A search by Young's modulus among crystals of two elements

We search 10 crystals of two elements for a Young's modulus of 59.95 GPa, within 4.00 GPa. The calculations use MEAM in LAMMPS. One candidate is done at a time. From earlier calculations, the mean nearest-neighbour distance is known for every candidate. It is listed below.

| candidate | structure | mean nearest-neighbour distance (Å) |
|---|---|---|
| Co5Cu | P-6m2 | 2.495 |
| CoCu | Amm2 | 2.512 |
| FeCo3 | Fm-3m | 2.448 |
| Ni7Pd | P2/m | 2.501 |
| FePd | WC type | 2.669 |
| MnCo3 | R-3m | 2.435 |
| Ni3Pt5 | Cmm2 | 2.616 |
| MgAl | WC type | 3.023 |
| MnCo3 | Pmmm | 2.495 |
| AlN | rock salt | 2.046 |

Earlier results for crystals of two elements show a trend. Those with a larger mean nearest-neighbour distance mostly have a lower Young's modulus. This guides the choice. FeCo3 is calculated first. It gives 205.80 GPa. Too high. Next comes a crystal with a larger mean nearest-neighbour distance, Ni3Pt5 (2.616 Å). Result: 187.28 GPa. The result is above the target. So the next pick is MgAl, with a larger mean nearest-neighbour distance of 3.023 Å. It gives 60.17 GPa. This crystal matches the target 59.95 GPa. The search stops after three runs.